Screening crystals of space group Pm-3n for a specified formation energy

It was to be found which of 11 crystals of space group Pm-3n reaches a formation energy of -0.0854 eV/atom, within 0.0200 eV/atom. For this, the candidates were calculated one at a time with HSE06, using the unnamed code.

The volume per atom of each candidate is known from earlier calculations and is listed below.

```
candidate,volume per atom (Å³)
Mo3Si,14.339
Zr3Sn,22.250
PtMo3,15.224
Ta3Rh,16.881
Nb3Ge,16.870
Nb3Co,15.944
NiMo3,14.118
Nb3Sn,18.430
Ti3Ir,15.465
IrMo3,15.089
Ti3Pd,15.934
```

Among crystals of space group Pm-3n, earlier results indicate that the formation energy is mostly lower where the volume per atom is larger. This served as a guide in the search.

The first candidate taken was Ta3Rh, and its formation energy came out as -0.4442 eV/atom. To bring the result up, NiMo3 was taken next, as its volume per atom of 14.118 Å³ is smaller. It gave 0.1554 eV/atom. By a linear estimate through the last two results, the target lies at a volume per atom of about 15.228 Å³. Among the remaining candidates, PtMo3 is closest, at 15.224 Å³, and gave -0.0736 eV/atom. This agrees with the target of -0.0854 eV/atom within the tolerance, and the search was concluded with this crystal. In total, three runs were made.